The density of crystals of space group P-6m2 and the search for a target value

Which of 10 crystals of space group P-6m2 has a density of 5.7 g/cm³, within 0.3 g/cm³? To answer this, we run PBE calculations in Quantum ESPRESSO 7.5, one candidate at a time.

The following table gives the mean atomic mass for each candidate, which is known before the search.

\begin{tabular}{lr}
\hline
candidate & mean atomic mass (u) \\
\hline
HfTiN2 & 64 \\
Co4GePb & 86 \\
Nb2MoCN2 & 54 \\
Cd2Ni6HgPb3 & 117 \\
Mg2PBr & 40 \\
Sc2Zn2P2C & 42 \\
NbW2C3 & 83 \\
Sr2Cd5Pt5 & 143 \\
Co2NiRu & 69 \\
Zr3NbN4 & 53 \\
\hline
\end{tabular}

For crystals of space group P-6m2, earlier results link a higher mean atomic mass to a higher density in most cases, and this guides the choice.

Our first calculation treats Sc2Zn2P2C and gives a density of 4.1 g/cm³. Since the last value is too low, the next candidate is HfTiN2, with a higher mean atomic mass of 64 u. We obtain 9.9 g/cm³. We fit a straight line to the last two results and obtain a mean atomic mass of about 48 u for the target. The closest remaining candidate, Zr3NbN4 with 53 u, gives 7.5 g/cm³. The search toward the target of 5.7 g/cm³ ends without a match. Based on the results and the rule I follow, the mean atomic mass should lie between 42 u and 53 u, but none of the candidates I have not yet tried falls there. The closest value belongs to Sc2Zn2P2C: 4.1 g/cm³.